# Selecting one of the crystals that contain sodium by elastic constant C44

I looked among 12 crystals that contain sodium for an elastic constant C44 of 35.83 GPa, within 1.00 GPa. The elastic constant C44 was calculated for one candidate after another, with MACE-MPA-0 in MACE 0.3.16. The table below lists the formation energy of each candidate, taken from earlier calculations.

```
candidate    structure  formation energy (eV/atom)
Na2Li4InSb        R-3m                       -0.35
NaPb3       Cu3Au type                       -0.12
Na3CuCl4         P-43m                       -1.50
KNa2PS4          I-42m                       -0.93
NaLaTa2O6        Fm-3m                       -2.88
NaTa2O6          Fd-3m                       -2.59
Na4PtO4           I4/m                       -1.30
NaGa3            Fm-3m                       -0.03
Na2SnPbO4        P-6m2                       -1.48
Na3Ag3I2O2       P-4m2                       -0.83
NaNb2BiO6         P4mm                       -2.18
Na2PtH4         I4/mmm                       -0.44
```

I relied on a trend seen in earlier results for crystals that contain sodium: where the formation energy is higher, the elastic constant C44 mostly falls.

The first candidate is Na2PtH4, and its elastic constant C44 comes out as 14.43 GPa.

That is too low, so I turned next to a crystal with a lower formation energy: Na2SnPbO4, whose formation energy is -1.48 eV/atom. It gives 35.31 GPa.

This crystal is the one I was looking for.